Using GPAW with PBEsol, I searched for the thickness of a film with (100) faces at which the mean nearest-neighbour distance of NbAsP (C2/m) comes to 2.426 Å, within 0.006 Å. The runs are limited to the following settings: 4, 7.9, 11.9 and 15.8 Å.

Run 1 at 4 Å comes out at 2.340 Å. The value from the first run is too low, and that run used the end setting of the range. So the only settings worth trying are on the opposite side. With 7.9 Å the result is 2.424 Å. That meets the target of 2.426 Å within the tolerance. The search is finished.